Which of 12 crystals that contain barium has a band gap of 2.31 eV, within 0.10 eV? The band gap is calculated with PBEsol in FLEUR for one candidate at a time. All calculations start from structures relaxed beforehand with r2SCAN. For all candidates, the mean atomic mass is already available, as listed below.

| candidate | mean atomic mass (u) |
|---|---|
| Ba2TiSiO6 (Fm-3m) | 45 |
| BaZrAl2O6 (P4/mmm) | 38 |
| Ba2ZrO4 (I4/mmm) | 61 |
| BaSrZr2O6 (Cmmm) | 50 |
| BaPd2P2 (P4/mmm) | 82 |
| Ba3SrO4 (Pm-3m) | 70 |
| BaAlPb (P-6m2) | 124 |
| BaPb2 (CdI2 type) | 184 |
| Ba2BrN (R-3m) | 92 |
| BaMoS4 (I4_1/a) | 60 |
| Ba2ZrTiO6 (Fm-3m) | 51 |
| BaNbO3 (cubic perovskite) | 56 |

For crystals that contain barium, earlier results indicate that the mean atomic mass and the band gap mostly move in opposite directions: a higher mean atomic mass tends to accompany a smaller value of band gap. The choice of candidates follows this.

1. First, BaSrZr2O6 is calculated, giving a band gap of 3.13 eV.
2. The result lies above the target. The search therefore moves to BaPd2P2, whose mean atomic mass is higher at 82 u, and obtains 0.00 eV.
3. To raise the value, the next candidate is Ba2ZrTiO6, with a lower mean atomic mass of 51 u. Its result is 2.33 eV.

This crystal fulfils the condition, which concludes the search.